At which share of Ga replaced by Al does the lattice parameter a of Ga6PN5 (Cm) reach 5.634 Å, within 0.008 Å? Calculations with SevenNet-l3i5 in SevenNet are used to answer this. Calculations are available at 0, 33.3, 50, 83.3 and 100 % and at no other settings.

The first run, at 100 %, gives 5.571 Å. Since the first run sat at a limit of the range and undershot, the remaining candidates all lie on one side. Of these, 83.3 % comes next, with a result of 5.586 Å.

The linear estimate from the last two runs is about 30 %, and the nearest available setting, 33.3 %, yields 5.670 Å. Fitting a straight line to the last two runs gives an estimate of about 55 % for the target. With 50 % as the nearest available setting, the result is 5.638 Å. The target of 5.634 Å is thereby met within the tolerance, after four runs in all.